Screening crystals of space group P31m for a given band gap

This section identifies which of 13 crystals of space group P31m reaches a band gap of 1.8 eV to within 0.1 eV. Each candidate is calculated in turn with HSE06@PBE in GPAW 26.7.0. The crystal structures had been relaxed with PBEsol before these calculations. The mean atomic mass, known beforehand for all candidates, is given in the table below.

```json
[
  {"candidate": "AlGa5N6", "mean atomic mass (u)": 38},
  {"candidate": "Al5InAs6", "mean atomic mass (u)": 58},
  {"candidate": "Al2In3BN6", "mean atomic mass (u)": 41},
  {"candidate": "Al5InSb6", "mean atomic mass (u)": 82},
  {"candidate": "Al9Ga2InN12", "mean atomic mass (u)": 28},
  {"candidate": "Cd3SeS2", "mean atomic mass (u)": 80},
  {"candidate": "AlGa3In2N6", "mean atomic mass (u)": 46},
  {"candidate": "Mg3SiGe2P3N3", "mean atomic mass (u)": 32},
  {"candidate": "AlGa2In3P6", "mean atomic mass (u)": 58},
  {"candidate": "Ge5SnC6", "mean atomic mass (u)": 46},
  {"candidate": "Al5InP6", "mean atomic mass (u)": 36},
  {"candidate": "Si3Ge2PbC6", "mean atomic mass (u)": 42},
  {"candidate": "Al5InN6", "mean atomic mass (u)": 28}
]
```

Among crystals of space group P31m, a higher mean atomic mass mostly goes with a smaller band gap, according to earlier results. The search uses this trend.

For Al5InN6, the first candidate, the band gap comes out as 4.3 eV.

Since the result exceeds the target, the next candidate has a higher mean atomic mass. This is Cd3SeS2 (80 u), which gives 1.8 eV.

This crystal is therefore the one sought, found after two runs.